**Searching crystals of space group R-3 for a given elastic constant C33**

This section looks for one among 12 crystals of space group R-3 with an elastic constant C33 of 126.9 GPa, within 8.0 GPa. Candidates are calculated one at a time with r2SCAN in the unnamed plane-wave code.

The table below lists the volume per atom of each candidate. These values come from earlier calculations.

| candidate | volume per atom (Å³) |
|---|---|
| Lu3AlO6 | 12.353 |
| LiNbO3 | 11.137 |
| HfNiO3 | 11.233 |
| MnCoF6 | 11.824 |
| Lu3GaO6 | 12.754 |
| CoPtBr6 | 25.247 |
| TiNiO3 | 10.002 |
| PdSnH6 | 11.410 |
| MnNiF6 | 11.412 |
| NaNbO3 | 12.805 |
| GaInO3 | 11.127 |
| Lu6AlGaO12 | 12.544 |

For crystals of space group R-3, a larger volume per atom mostly goes with a lower elastic constant C33. The search uses this as a guide.

The first candidate is NaNbO3. Its elastic constant C33 comes out as 102.4 GPa. This falls short of the target. The next crystal, MnCoF6, has a smaller volume per atom of 11.824 Å³. Its result is 105.0 GPa. This lies below the target. A crystal with a smaller volume per atom is tried next: LiNbO3, at 11.137 Å³. The result is 132.3 GPa. So this crystal meets the target of 126.9 GPa. The search stops.